For Ba2LaCu3O7 (Pmmm), the strain normal to the plane depends on biaxial strain in the (001) plane. The aim is a value of -1.27 %, within 0.10 %. The calculations are done with PBEsol in VASP. The settings at which a calculation may be performed are restricted to -1.6, -0.8, +0.8 and +1.6 %.

The first run is at +0.8 %. It gives -0.63 %. So far the result was too high. It is known that a crystal that is stretched in a plane usually gets thinner across it. That pointed to +1.6 % as the next setting. The run gave -1.23 %. This is within the tolerance. The search ends here.